We want the share of Si replaced by Ta at which Si3Ge2PbC2 (Cmm2) has a mean nearest-neighbour distance of 2.1651 Å, to within 0.0020 Å, and we find it with PBE calculations in VASP 6.6.1. Results can be obtained for 0, 33.3, 66.7 and 100 % and nothing in between.

A first calculation at 0 % yields 2.1185 Å.

The opening run sat at one end of the range of settings, and its value was too low. With only one direction left to explore, we move to 66.7 %, which produces 2.1659 Å. This is close enough to the target of 2.1651 Å, and the search stops.